Which of 13 films that contain zinc has a work function of 4.499 eV, give or take 0.060 eV? To answer this, we calculate the work function of one candidate after another, using PBE in CP2K. The following table shows the mean nearest-neighbour distance for each candidate, as obtained in earlier calculations.

```json
[
  {"candidate": "Sc2ZnPt(110)", "crystal structure": "Heusler", "film": "4.6 Å", "mean nearest-neighbour distance (Å)": 2.6729},
  {"candidate": "Hf3ZnGe2(101)", "crystal structure": "–", "film": "8 Å, Zn at the surface", "mean nearest-neighbour distance (Å)": 2.7115},
  {"candidate": "MgSc6Zn2Al3(110)", "crystal structure": "–", "film": "7 Å, Zn at the surface", "mean nearest-neighbour distance (Å)": 2.9232},
  {"candidate": "Ba3Zn6Bi2As4(101)", "crystal structure": "–", "film": "12 Å, Bi at the surface", "mean nearest-neighbour distance (Å)": 2.7306},
  {"candidate": "Zr10Zn3Cu2(100)", "crystal structure": "–", "film": "8 Å, Cu at the surface", "mean nearest-neighbour distance (Å)": 2.8670},
  {"candidate": "ZnNi(110)", "crystal structure": "P4/mmm", "film": "5.8 Å", "mean nearest-neighbour distance (Å)": 2.4763},
  {"candidate": "Sr2ZnAg3(110)", "crystal structure": "–", "film": "8 Å, Zn at the surface", "mean nearest-neighbour distance (Å)": 2.9220},
  {"candidate": "Zr10Zn3Cd2(100)", "crystal structure": "–", "film": "8 Å, Cd at the surface", "mean nearest-neighbour distance (Å)": 2.9619},
  {"candidate": "Zn2Pb3S5(001)", "crystal structure": "–", "film": "15 Å, Zn at the surface", "mean nearest-neighbour distance (Å)": 2.6444},
  {"candidate": "Ti2Zn(001)", "crystal structure": "I4/mmm", "film": "5.4 Å", "mean nearest-neighbour distance (Å)": 2.7299},
  {"candidate": "LiZn(111)", "crystal structure": "Fd-3m", "film": "7.0 Å", "mean nearest-neighbour distance (Å)": 2.5918},
  {"candidate": "ZnAl4Pd(100)", "crystal structure": "I422", "film": "9.3 Å", "mean nearest-neighbour distance (Å)": 2.5445},
  {"candidate": "ZnNi2Hg(110)", "crystal structure": "–", "film": "8 Å, Hg at the surface", "mean nearest-neighbour distance (Å)": 2.5198}
]
```

Among films that contain zinc, earlier results show that the work function is mostly smaller when the mean nearest-neighbour distance is larger, which gives us a sensible order in which to test the candidates.

The first candidate is Ti2Zn(001), and the calculation gives 3.590 eV.

Since we are below the target, the next candidate should have a smaller mean nearest-neighbour distance. We choose ZnNi2Hg(110), whose mean nearest-neighbour distance is 2.5198 Å, and get 4.512 eV.

This matches the target of 4.499 eV, so the search stops after two runs.